At which biaxial strain in the (001) plane does the strain normal to the plane of AlGaPN (Pmm2) come to −0.995 %, within 0.100 %? This was determined from PET-MAD-S 1.6 calculations performed in UPET 0.3.1. Runs are available at -1, -0.5, +0.5 and +1 % and at no other settings.

We began at −1 %, which yielded 1.062 %.

The value obtained so far was too high. Since a crystal that is stretched in a plane usually gets thinner across it, the next run used +0.5 %, which gave −0.464 %.

The last two results, joined by a straight line, point to about +1.02 %. A calculation at the nearest available setting, +1 %, gave −0.973 %.

The result is within the tolerance, and no further runs were needed. In total the search took three runs.